Lattice parameter a of Ti2MnOs (Heusler) as a function of share of Os replaced by Be

For Ti2MnOs (Heusler), the share of Os replaced by Be is varied until the lattice parameter a reaches 5.97 Å, within 0.01 Å. Each value comes from PET-OMat-S in UPET. Runs are only possible at the settings 0, 25, 50, 75 and 100 %.

We start at 50 % and obtain 6.02 Å. The value is too high. With a single point the direction is unclear, so we try 0 %, which gives 6.09 Å. A straight line through the last two runs reaches the target at about 86 %. The nearest available setting is 75 %, which gives 5.97 Å. This meets the target of 5.97 Å within tolerance, and the search ends after three runs in total.

The runs discussed on this page are summarised in the table below, in the order they were made.

```
share replaced (%)  a (Å)
50                   6.02
0                    6.09
75                   5.97
```